Exercise: which of 12 crystals of space group P1 has a bulk modulus of 64 GPa, within 7 GPa? The bulk modulus is calculated one candidate at a time with PET-MAD-S 1.6+D3(BJ) in UPET.

Values of volume per atom for the candidates, known from earlier calculations, are given in the table.

| candidate | volume per atom (Å³) |
|---|---|
| V4AlGaBi2O16 | 11.30 |
| ScAl3B2N6 | 9.06 |
| AlGa3In2AsP5 | 22.06 |
| ZrHfBr3Cl5 | 29.36 |
| YAl6GaIn4N12 | 12.50 |
| Y2AlGa2InN6 | 13.60 |
| Al4Cu4TeSe3S4 | 20.20 |
| Sc5Ga2InN8 | 12.96 |
| Ga2In2Sb2AsP | 27.22 |
| TaNbP2 | 15.58 |
| Zr2Br7Cl | 31.61 |
| Al2Ga8Sb6As3P | 25.66 |

For crystals of space group P1, earlier results indicate that the bulk modulus is mostly lower where the volume per atom is larger. The choice of candidates follows this trend.

Start with YAl6GaIn4N12. The result is 175 GPa. This result is too high. A crystal with a larger volume per atom is tried next. That is Al2Ga8Sb6As3P, with a volume per atom of 25.66 Å³. It gives 59 GPa. The condition is satisfied, and the search is complete after two runs.